### The electronic permittivity of crystals of space group P-43m and the search for a specified value

Among 13 crystals of space group P-43m, one with an electronic permittivity within 0.100 of 7.732 is sought. Calculations are performed with r2SCAN in the unnamed code for a single candidate at a time. The candidates and their minimum direct gap, as known from earlier calculations, are given in the table below.

```
candidate  minimum direct gap (eV)
Zn3BeS4                        3.4
Mg3ZnS4                        3.6
Hf3SnO8                        4.7
Hf3TiO8                        4.0
CuBC4N4                        3.6
GaAl3N4                        4.0
Hf3GeO8                        4.9
Be4SeS3                        3.1
ZnBe3Se4                       3.2
Si3SnC4                        2.1
Be4S3O                         3.0
Mg3BeTe4                       3.0
Y3ZnTlP4                       2.0
```

Earlier results for crystals of space group P-43m show that those with a larger minimum direct gap mostly have a lower electronic permittivity. This guides the choice of candidates.

Starting with GaAl3N4, one obtains an electronic permittivity of 4.526. The value is below the target. A smaller minimum direct gap is therefore sought, and Y3ZnTlP4 (2.0 eV) is calculated next, giving 7.721. It is thus the crystal that was sought, and the search ends here.